A crystal with the target density among crystals of the Cu3Au type

Among 16 crystals of the Cu3Au type, I searched for one with a density of 7.7 g/cm³, to within 0.5 g/cm³, calculating candidates one by one with MEAM in LAMMPS. For each candidate the table gives the known mean atomic mass.

```
candidate  mean atomic mass (u)
TiCo3                     56.17
FeCo3                     58.16
NiPd3                     94.49
CoNi3                     58.75
Ti3Co                     50.63
TiPt3                    158.28
AlFe3                     48.63
TiAl3                     32.20
Co3Ni                     58.87
NiPt3                    160.98
FePt3                    160.27
MnCo3                     57.93
CuPt3                    162.20
Cu3Pt                     96.43
NiCu3                     62.33
Fe3Ni                     56.56
```

For crystals of the Cu3Au type, earlier results suggest that the density is mostly higher when the mean atomic mass is higher. I pick the next candidate with this in mind. Starting with TiPt3, I obtain a density of 17.1 g/cm³. That is too high, so I take a crystal with a lower mean atomic mass: NiCu3, with 62.33 u. It gives 8.9 g/cm³. The last two results define a straight line that reaches the target at a mean atomic mass of about 48.29 u. Of the candidates not yet calculated, AlFe3 (48.63 u) is closest, and its result is 6.6 g/cm³. Going by a straight line through the last two results, the target lies near a mean atomic mass of 55.18 u. The closest remaining candidate is TiCo3, at 56.17 u, which gives 8.0 g/cm³. This is the crystal I was looking for.